The aim of this series of runs is to find the biaxial strain in the (100) plane at which the density of Au3Pd2Ir (C2/m) reaches 17.65 g/cm³, within 0.01 g/cm³. Each run is a PBEsol calculation in GPAW 26.7.0. Because runs are possible only at -2.4, -1.6, -0.8 and 0 %, any setting outside this list lies beyond what the data set can address.

Starting at 0 %, the value obtained is 17.45 g/cm³. The result up to here was too low. Given that stretching a crystal usually lowers its density, the appropriate next setting was -0.8 %, and it gave 17.56 g/cm³. A linear estimate from the last two runs places the target near -1.45 %, so the next run is made at the nearest available setting, -1.6 %. It yields 17.65 g/cm³. That result lies close enough to the target of 17.65 g/cm³, and no further runs were needed.